At which biaxial strain in the (10-10) plane does the density of K2CaC2O6 (R-3m) come to 2.750 g/cm³, within 0.006 g/cm³? Calculations with PBEsol in VASP are used to answer this. No runs can be made at settings other than -3, -2, -1 and 0 %.

The initial run is at 0 %. It gives 2.635 g/cm³. The value so far is too low. Since stretching a crystal usually lowers its density, the next setting is -2 %, which gives 2.710 g/cm³.

A linear estimate based on the last two runs gives roughly -3.1 %. The next run uses -3 %, nearest to that, and yields 2.748 g/cm³. The result lies close enough to the target of 2.750 g/cm³, so no further run is needed.

For reference, all runs are tabulated below in the order of execution.

\begin{tabular}{lr}
\hline
strain (\%) & density (g/cm³) \\
\hline
0 & 2.635 \\
-2 & 2.710 \\
-3 & 2.748 \\
\hline
\end{tabular}